Here the aim was a density of 6.90 g/cm³, within 0.09 g/cm³, among 8 crystals of space group Fmmm that contain tellurium. Each candidate was calculated in turn at the PBE level in VASP. Known values of the mean atomic mass for all candidates are given in the following table.

| candidate | mean atomic mass (u) |
|---|---|
| CsGaTeSe | 102.30 |
| GaTlTeSe | 120.17 |
| CsAlTeSe | 91.62 |
| GaInTeSe | 97.78 |
| CsInTeSe | 113.58 |
| CsScTeSe | 96.11 |
| In2TeS | 97.32 |
| SnBi2Te4 | 149.58 |

Earlier results for crystals of space group Fmmm that contain tellurium show that those with a higher mean atomic mass mostly have a higher density, and this trend guided the choice of candidates.

1. With GaTlTeSe as the first candidate, the density is 6.60 g/cm³.
2. With the value below the target, we turned to SnBi2Te4, whose mean atomic mass is higher at 149.58 u, giving 6.93 g/cm³.

The search among crystals stopped here, with the sought crystal identified after two runs.